**Reaching a target band gap for BaMoO4 (I4_1/a) by adjusting the biaxial strain in the (001) plane**

Which biaxial strain in the (001) plane gives BaMoO4 (I4_1/a) a band gap of 4.001 eV? We accept any result within 0.006 eV. To find out, we run PBEsol calculations in VASP. Keep in mind that only a few settings are available. They are -3, -1.5, 0, +1.5 and +3 %.

We begin at +3 %. The first run gives 3.967 eV. A result that is too low at the outermost setting leaves only one direction open. The subsequent run therefore used +1.5 %, for which the value was 3.987 eV.

From the last two runs, a linear estimate gives about +0.4 %. The nearest available setting is 0 %. It yields 4.019 eV. Between 0 % and +1.5 % there are no more settings to try. The target of 4.001 eV sits between their two results. Both results fall outside the tolerance. We report +1.5 % as the closest, with 3.987 eV. A straight line through both results meets the target near +0.8 %.